The pressure that gives SrTi2GeO6 (P4/mmm) a chosen lattice parameter a

Runs with PET-OMat-S in UPET 0.3.1 search for the pressure that brings the lattice parameter a of SrTi2GeO6 (P4/mmm) to 3.9029 Å, within 0.0020 Å. The available settings are 0, 2, 4 and 6 GPa, and nothing in between can be run.

A first calculation at 6 GPa returns 3.8767 Å.

Because pressure usually shortens the lattice parameters, a value that is too low calls for a move toward 2 GPa. There the result is 3.9036 Å.

Close enough to 3.9029 Å. The search stops after two runs.